This search goes through 11 films that contain silicon one at a time, calculating the density of states near the Fermi level with r2SCAN in the unnamed plane-wave code, until one reaches 0.453 states/eV per atom within 0.010 states/eV per atom. Values of mean nearest-neighbour distance already calculated for the candidates:

| candidate | crystal structure | film | mean nearest-neighbour distance (Å) |
|---|---|---|---|
| NiPtSi2(010) | Pmc2_1 | 5.9 Å | 2.2988 |
| Pt2Si(10-10) | P-62m | 5.6 Å | 2.3679 |
| W2SiC(11-20) | P-6m2 | 10.4 Å | 2.2226 |
| CoNi2Si6(100) | I4/mmm | 7.6 Å | 2.2984 |
| ZrTiSi2(010) | Pmn2_1 | 13.5 Å | 2.5122 |
| CoNiSi2(001) | P2_1 | 17.9 Å | 2.2976 |
| CoNi2IrSi6Ge2(11-20) | – | 8 Å, Ir at the surface | 2.3388 |
| Co2PdSi6(10-10) | P-3m1 | 6.5 Å | 2.2809 |
| Si2GeC(11-20) | P3m1 | 5.1 Å | 1.9785 |
| Zr3Si(100) | P4_2/n | 10.9 Å | 2.7495 |
| HfTiSi4(010) | Amm2 | 3.6 Å | 2.4171 |

For films that contain silicon, earlier data show a higher density of states near the Fermi level mostly accompanying a larger mean nearest-neighbour distance. That trend informs which candidate comes next.

We begin with CoNi2IrSi6Ge2(11-20). Its density of states near the Fermi level is calculated as 0.345 states/eV per atom. As the result is below the target, the next candidate should have a larger mean nearest-neighbour distance. HfTiSi4(010), at 2.4171 Å, comes out at 0.705 states/eV per atom. By a linear estimate the target sits at a mean nearest-neighbour distance of about 2.3623 Å, so the next candidate is Pt2Si(10-10), with 2.3679 Å, the nearest of those left. Result: 0.372 states/eV per atom. Stopping here. The target was 0.453 states/eV per atom, and the results together with the guiding rule put the mean nearest-neighbour distance between 2.3679 Å and 2.4171 Å. No candidate still to be tried falls within that window. The nearest we got was Pt2Si(10-10)'s value of 0.372 states/eV per atom.